How the volume per atom of RuSn2 (I4/mcm) depends on strain along [001] under uniaxial stress: status of the search

For RuSn2 (I4/mcm), I want to know at which strain along [001] under uniaxial stress the volume per atom equals 19.84 Å³ to within 0.01 Å³. I run UPET 0.3.1 with PET-OMat-S at a series of settings to find out. I can only run calculations at the following settings: -3, -2, -1 and 0 %.

My first calculation was at 0 %. The result is 20.09 Å³. The value so far was too high. Since stretching a crystal usually gives it more volume, I moved to -2 %, on the side this points to, and obtained 19.91 Å³.

A straight line through the last two runs reaches the target at about -2.8 %. The nearest available setting is -3 %, which gives 19.84 Å³. This meets the target within the tolerance, so I concluded the search after three runs.